### Searching among crystals that contain magnesium for a given band gap

Our task is to find, among 11 crystals that contain magnesium, a crystal whose band gap equals 1.27 eV within 0.20 eV. Calculations with r2SCAN+D3(BJ) in the unnamed plane-wave code are carried out for one candidate at a time. For each candidate, the formation energy has already been calculated. The table gives these values.

\begin{tabular}{lrr}
\hline
candidate & structure & formation energy (eV/atom) \\
\hline
MgTiO3 & R3c & -3.2592 \\
Mg2SnS3 & P-3m1 & -1.2847 \\
MgZnO2 & C2/m & -2.3048 \\
Mg3Zn2O5 & R-3m & -2.4499 \\
Mg2GeSnO6 & C2/m & -2.2349 \\
Mg2TiSiO6 & R3 & -3.1196 \\
MgHfO3 & R-3 & -3.4524 \\
MgHgBi & half-Heusler & 0.0304 \\
MgHfSi2O7 & C2 & -3.2825 \\
MgHgTe2 & I-42d & -0.5908 \\
MgSn3O4 & Pmm2 & -1.6627 \\
\hline
\end{tabular}

Earlier results for crystals that contain magnesium show that those with a higher formation energy mostly have a smaller band gap. This guides the choice of the next candidate.

The first calculation, for MgHgBi, yields a band gap of 0.00 eV. The value lies below the target, which points to a crystal with a lower formation energy. For MgHgTe2, with -0.5908 eV/atom, the result is 1.30 eV. The result matches the target of 1.27 eV within the tolerance, so this is the crystal we were looking for.